The search for a given minimum direct gap among crystals that contain silicon

This section searches 11 crystals that contain silicon for one whose minimum direct gap equals 1.39 eV, allowing a deviation of 0.20 eV. Each candidate is calculated separately in GPAW 26.7.0 with LDA. The crystal structures used in these calculations had previously been relaxed with PBEsol.

Each candidate is listed below together with its mean atomic mass, which is already known.

\begin{tabular}{lrr}
\hline
candidate & structure & mean atomic mass (u) \\
\hline
ZrTiSi2O8 & I-4m2 & 26.94 \\
Si5Ge & P3m1 & 35.51 \\
SiGePb2O8 & P3 & 53.59 \\
Si3Ge & P-4m2 & 39.22 \\
SiO2 & P6\_222 & 20.03 \\
Mg4SiSnO8 & P3m1 & 26.57 \\
Na2SiO3 & Cmc2\_1 & 20.34 \\
Mg2SiSnO6 & R3 & 29.14 \\
HfSi3O8 & Fmm2 & 32.56 \\
SiO2 & Fddd & 20.03 \\
ZrSi3O8 & P3 & 25.29 \\
\hline
\end{tabular}

Earlier results for crystals that contain silicon show that those with a higher mean atomic mass mostly have a smaller minimum direct gap. This tendency guides the choice of candidates here. The calculation for Mg4SiSnO8, taken first, gives 2.90 eV. The result is above the target, which points to a crystal with a higher mean atomic mass. For HfSi3O8, with a mean atomic mass of 32.56 u, the value obtained is 4.78 eV. Against the expected tendency, HfSi3O8 takes the value further from the target. Evidently, the mean atomic mass does not determine the outcome on its own. To lower the result, a candidate with a higher mean atomic mass is selected, namely SiGePb2O8 (53.59 u). It yields 1.33 eV. The deviation from the target lies within the tolerance. This crystal is accordingly the one sought, found after three runs.